## Screening crystals of space group P-3m1 for a particular maximum zone-centre phonon frequency without LO shift

Calculations with PET-OMat-S in UPET 0.3.1 are used to identify which of 11 crystals of space group P-3m1 reaches a maximum zone-centre phonon frequency without LO shift of 234 cm⁻¹, within 20 cm⁻¹. The candidates are treated one at a time.

Previous calculations have established the bulk modulus of all the candidates, which are summarised in the table below.

```
candidate   bulk modulus (GPa)
PdRu4                      259
Fe2Ni9Pt                   184
TiTaCrN3                   247
MnFe2                      188
TaAl5Si2C4                 126
CrGeTe2                     53
ZnNiSn2                     74
HfTa5C6                    298
TiTa5C6                    304
Ni2Ge3                     111
Hf2V                       110
```

In crystals of space group P-3m1, as earlier calculations show, a higher bulk modulus mostly coincides with a higher maximum zone-centre phonon frequency without LO shift. The search takes this tendency as its guide.

The first calculation, for MnFe2, yields 276 cm⁻¹.

The last result lies above the target, which points to a crystal with a lower bulk modulus. Fe2Ni9Pt, at 184 GPa, produces 283 cm⁻¹.

Despite its bulk modulus, Fe2Ni9Pt leaves the value further from the target than before. The guide is imperfect, and the search goes on from here. Since the value is too high, the next candidate should have a lower bulk modulus. TaAl5Si2C4, with 126 GPa, gives 603 cm⁻¹.

Here the rule of thumb fails: TaAl5Si2C4 moves the result away from the target, showing that the bulk modulus does not tell the whole story. The search carries on. With the value above the target, CrGeTe2 is chosen for its lower bulk modulus of 53 GPa. Its result is 167 cm⁻¹.

The target should lie near a bulk modulus of 64 GPa, by a straight line through the last two results. ZnNiSn2 has 74 GPa, the nearest value left. The calculation gives 222 cm⁻¹.

This crystal is therefore the one sought, and the search ends here.